The aim is to find the biaxial strain in the (001) plane at which the density of TiSi2C3 (I-4m2) equals 3.36 g/cm³ to within 0.01 g/cm³. I use PBEsol calculations carried out with Quantum ESPRESSO 7.5. I could only run calculations at 0, +1, +2 and +3 %, so the answer is restricted to these settings.

At 0 %, the first calculation yields 3.46 g/cm³.
At this point my result was too high. It is known that stretching a crystal usually lowers its density, so the next setting I chose was +1 %, and it yielded 3.43 g/cm³.
Following a straight line through the last two runs, the target should lie near +3.3 %. The nearest available setting, +3 %, gives 3.36 g/cm³.
This matches the target of 3.36 g/cm³ within the tolerance, so I stopped the search after three runs.